Setting the work function of ZrTi3P2Te4 (single layer) by adjusting the biaxial strain in its plane

At what biaxial strain in its plane does ZrTi3P2Te4 (single layer) reach a work function of 5.092 eV, to within 0.009 eV? Calculations with PBEsol in Quantum ESPRESSO answer this. Any answer must be taken from the settings that can actually be run, which are 0, +1.5, +3 and +4.5 %.

The first run, at 0 %, gives 5.023 eV. The first run used the setting at one end of the range, and its value came out too low. That leaves only the settings on one side, so +1.5 % is tried next. It gives 5.090 eV. This meets the target of 5.092 eV within the tolerance, so no further runs are needed.